Which of 11 crystals of space group Amm2 has a minimum direct gap of 3.27 eV, within 0.10 eV? The minimum direct gap is calculated for one candidate at a time with r2SCAN in the unnamed plane-wave code. For each candidate, the volume per atom is already known from earlier calculations. The values follow.

```
candidate   volume per atom (Å³)
ZrWO5                     14.275
Zr2HfTiO8                 10.925
Ca5ZnO6                   15.470
NaLuTi2O6                 11.474
Ga4SbAs3                  24.235
GeP2H5CI3                 25.808
SnP2H5CI3                 26.148
PbP2H5CI3                 25.406
TaSn2BiO6                 16.424
NbInPb2O6                 14.530
AlGa2InSb4                30.546
```

Earlier results on crystals of space group Amm2 give a trend. Where the volume per atom is larger, the minimum direct gap is mostly smaller. The choice of candidate follows it. The first candidate is SnP2H5CI3. Its minimum direct gap comes out at 1.61 eV. The value is too low. So the next pick is Ca5ZnO6, whose volume per atom is smaller, at 15.470 Å³. It gives 2.89 eV. The linear estimate from the last two results is a volume per atom of about 12.300 Å³. Among the remaining candidates, NaLuTi2O6 is nearest, with 11.474 Å³. The result is 3.31 eV. This is the crystal that was sought. The search ends.